Share of Hf replaced by Ti required for a given mean nearest-neighbour distance of ZrHf3S8 (P2/m)

The share of Hf replaced by Ti is sought at which ZrHf3S8 (P2/m) has a mean nearest-neighbour distance of 2.51 Å, with a tolerance of 0.01 Å. Calculations with LDA in SIESTA decide the question. Runs can be performed at 0, 33.3, 66.7 and 100 %, and at no other setting.

Run 1: at 66.7 %, result 2.43 Å. The value is below the target. To find which way the setting must move, a second run is made at 33.3 %, which gives 2.47 Å.

The last step fell short of the target. A run further along, at 0 %, yields 2.51 Å. The deviation from 2.51 Å is within the tolerance. The search is complete after three runs.